This search aims to identify, among 12 selenium-doped crystals, one whose substitution energy equals 3.2 eV within 0.2 eV. The substitution energy of each candidate is computed individually with PBEsol in the unnamed code.

The table below lists the change in volume per atom of each candidate, as obtained in earlier calculations.

```json
[
  {"candidate": "PH4F", "crystal structure": "P6_3mc", "defect": "Se-doped, cell of 36 atoms", "change in volume (%)": 7.72},
  {"candidate": "MgCd5S6", "crystal structure": "P3m1", "defect": "Se-doped, cell of 36 atoms", "change in volume (%)": 0.73},
  {"candidate": "BN", "crystal structure": "wurtzite", "defect": "Se-doped, cell of 48 atoms", "change in volume (%)": 5.27},
  {"candidate": "Ti2InN", "crystal structure": "P6_3/mmc", "defect": "Se-doped, cell of 32 atoms", "change in volume (%)": 4.49},
  {"candidate": "ZnAg2SiS4", "crystal structure": "Pc", "defect": "Se-doped, cell of 32 atoms", "change in volume (%)": 0.91},
  {"candidate": "PbClF", "crystal structure": "Pmmn", "defect": "Se-doped, −2% biaxial strain in the (100) plane, cell of 24 atoms", "change in volume (%)": 4.85},
  {"candidate": "GaInP2", "crystal structure": "Cm", "defect": "Se-doped, cell of 36 atoms", "change in volume (%)": 1.15},
  {"candidate": "SrZn2Sb2", "crystal structure": "P-3m1", "defect": "Se-doped, cell of 30 atoms", "change in volume (%)": -0.82},
  {"candidate": "Cu4SnP10", "crystal structure": "R3m", "defect": "Se-doped, cell of 30 atoms", "change in volume (%)": 0.21},
  {"candidate": "MgGeAs2", "crystal structure": "I-42d", "defect": "Se-doped, cell of 32 atoms", "change in volume (%)": 1.41},
  {"candidate": "Nb4As3P", "crystal structure": "Cm", "defect": "Se-doped, cell of 48 atoms", "change in volume (%)": 0.43},
  {"candidate": "ZrN", "crystal structure": "rock salt", "defect": "Se-doped, cell of 54 atoms", "change in volume (%)": 2.40}
]
```

In earlier results for selenium-doped crystals, the substitution energies and changes in volume per atom mostly rise together: a larger change in volume per atom goes with a higher substitution energy. The search draws on this.

1. Beginning with Se-doped ZnAg2SiS4, the calculation yields a substitution energy of 0.4 eV.
2. Because the result lies below the target, the choice falls on a crystal with a larger change in volume per atom, namely Se-doped ZrN (2.40 %). The calculated value is 4.4 eV.
3. From the last two results, a straight line gives a change in volume per atom of about 1.95 % as the estimate for the target. The candidate closest to it among those remaining is Se-doped MgGeAs2 (1.41 %), for which the calculation gives 1.7 eV.

The search is concluded without a match. On the basis of the results so far and the rule guiding the search, the desired crystal should have a change in volume per atom between 1.41 % and 2.40 %, yet none of the untried candidates falls within that interval. The closest result was that of Se-doped ZrN, at 4.4 eV.